# Screening crystals that contain carbon for a target density

The goal was to identify which of 13 crystals that contain carbon has a density of 12.6 g/cm³ to within 0.3 g/cm³. For this purpose, the density was calculated with PET-OMat-S in UPET 0.3.1, one candidate after another. For all candidates, the mean atomic mass is available in advance and is summarized below.

```
candidate     structure  mean atomic mass (u)
Zn3SiGe2C3S3       P31m                    42
NbMnC2             Amm2                    43
NbSi3Ge3C           R3m                    51
Ge3Sn2C3           P3m1                    61
Zr2Hf3C5           C2/m                    78
Ta4Nb2CN2            C2                   106
Sn3C              P-4m2                    92
Ta3Nb3C2N4         Pmm2                    75
Y2C3              I-43d                    43
ZrTa4C5            C2/m                    88
SnC               I-4m2                    65
Si5Ge4PbC2           Cm                    55
TiRuWC           P6_3mc                    86
```

The choice of candidates was guided by earlier results for crystals that contain carbon, in which a higher mean atomic mass mostly goes together with a higher density.

The initial calculation, for Zn3SiGe2C3S3, gives 4.6 g/cm³.

This is below the target, so we turned to a crystal with a higher mean atomic mass, namely Sn3C (92 u), which gives 6.1 g/cm³.

As the value lies below the target, the search continued with Ta4Nb2CN2, which has a higher mean atomic mass of 106 u and gives 12.7 g/cm³.

The crystal thus meets the target of 12.6 g/cm³ within the tolerance and is the one the search was aimed at.